### Screening crystals of four elements by band gap

Using PBEsol in GPAW 26.7.0, we searched among 11 crystals of four elements for one whose band gap is 0.89 eV, allowing a deviation of 0.07 eV, and calculated the candidates one by one.

As a starting point, the formation energy of each candidate, obtained in earlier calculations, is given in the table below.

| candidate | formation energy (eV/atom) |
|---|---|
| ZnCdAsCl (R3m) | −0.3940 |
| Si9GePb2C12 (P3m1) | 0.1786 |
| ZnPtSeO (R3m) | −0.4379 |
| Pd6Pt2SiGe7 (Cm) | −0.5374 |
| In2GeSnO6 (R3) | −1.4974 |
| Tl2NiSnTe4 (I-42m) | −0.0841 |
| Ni2Pt2RhRu (C2) | 0.0338 |
| AlSnBrN2 (I-4m2) | −0.2217 |
| Ba2TaBiO6 (Pmm2) | −2.4611 |
| LuYP2O8 (I-4m2) | −3.0635 |
| Zn10TeSe8S (Cm) | −0.6446 |

Among crystals of four elements, a higher formation energy has generally gone together with a smaller band gap in earlier results, so the search was steered accordingly.

For Tl2NiSnTe4, the first candidate, the band gap turned out to be 0.00 eV. Since the value lay below the target, the next candidate was Zn10TeSe8S, which has a lower formation energy of −0.6446 eV/atom, and its calculation returned 0.91 eV. That matches the target of 0.89 eV, and the search was complete.